### Finding the biaxial strain in the (001) plane that gives Si2GeN4 (P2_1/m) a wanted strain normal to the plane

Our aim is to tune the biaxial strain in the (001) plane until the strain normal to the plane of Si2GeN4 (P2_1/m) equals -1.186 % within 0.200 %, with every step computed using PBEsol in VASP. For this question we are restricted to runs at -3, -1.5, +1.5 and +3 %.

The search opens with a run at +3 %, and the result is -2.268 %. The result up to this point is too low. It is known that a crystal that is stretched in a plane usually gets thinner across it, so the setting has to be shifted accordingly, and with +1.5 % the calculation gives -1.132 %.

This meets the target of -1.186 % within the tolerance, and so the search is finished. The runs, interpolated, put the setting for exactly -1.186 % at approximately +1.57 %.